Finding the share of Cl replaced by F that gives Na4TlBrCl4 (R-3m) a chosen band gap

We seek the share of Cl replaced by F at which Na4TlBrCl4 (R-3m) has a band gap of 1.38 eV, to within 0.10 eV, and we use LDA in GPAW 26.7.0 to find it. The crystal structures used here come from an earlier relaxation with PBEsol. The calculations cover only the settings 0, 12.5, 62.5, 87.5 and 100 %.

We begin at 100 % and obtain 0.54 eV. With the first run at the outermost setting and its value too low, all remaining settings lie on a single side. The calculation therefore continues with 87.5 %, which yields 0.59 eV.

The last change points the right way without reaching the target, so we push on to 12.5 %. There we find 2.94 eV. A straight line through the last two runs reaches the target at about 62 %. The nearest available setting is 62.5 %, and it gives 1.35 eV. This meets the target 1.38 eV within the tolerance and ends the search after four runs.